### Locating the biaxial strain in the (0001) plane at which Sb2TeSe2 (R-3m) reaches a target mean nearest-neighbour distance

The question is which biaxial strain in the (0001) plane brings the mean nearest-neighbour distance of Sb2TeSe2 (R-3m) to 2.886 Å, within 0.001 Å. Calculations with PBE+D3(BJ) in GPAW 26.7.0 answer it. Runs are available only at 0, +1, +2 and +3 %.

At 0 % the result is 2.876 Å. Stretching a crystal usually moves its atoms apart. With the value too low, the next run uses +2 % and gives 2.895 Å. The last two runs, joined by a straight line, put the target near +1.1 %. The run at +1 %, the closest setting available, gives 2.886 Å. This is within tolerance. The search ends.